### Which of the crystals of space group P2_1/c has the required band gap?

Here we search 15 crystals of space group P2_1/c for a band gap of 4.1 eV, allowing 0.1 eV either way. Every calculation is an r2SCAN+rVV10 run in VASP, made for one candidate before moving on. All geometries were taken from earlier relaxations with r2SCAN. We start from the following table, which gives the known mean atomic mass of each candidate.

```
candidate  mean atomic mass (u)
ZrGeO4                     38.0
PbSe2O5                    55.6
Li2SeO4                    22.4
TlBS3                      62.3
RuAs4                      80.2
HfO2                       70.2
BaZrAl2O6                  37.9
Bi2O3                      93.2
HfGeO4                     52.5
Li2SO4                     15.7
TiGeO4                     30.7
ZrO2                       41.1
NaCO2                      16.7
K2SnBr6                    75.1
HfSnO4                     60.2
```

Earlier results for crystals of space group P2_1/c show that those with a higher mean atomic mass mostly have a smaller band gap. We use this to guide the choice. We begin with PbSe2O5, and its band gap is found to be 3.6 eV. Too low, so a lower mean atomic mass is wanted. We take HfGeO4 (52.5 u), which yields 3.3 eV. The result for HfGeO4 moved away from the target, against the rule of thumb, so the mean atomic mass is not all that counts. The search goes on. Since the value is too low, we choose ZrO2, with a lower mean atomic mass of 41.1 u, and obtain 4.1 eV. This is the crystal we were looking for, so the search ends here.